The question considered is which strain along [001] under uniaxial stress brings the minimum direct gap of Mg3ZnO4 (P4/mmm) to 3.876 eV, with a tolerance of 0.010 eV. It is answered by revPBE+D3(BJ) calculations in SIESTA. Calculations are available only at the following settings: -4.5, -3, -1.5 and 0 %.

At 0 %, the initial calculation yields 3.676 eV. A value that is too low at the outermost setting leaves only one direction open. This was the outcome of the first run, and the search continued with -3 %, which gave 3.870 eV. The search therefore ends, having required two runs in total.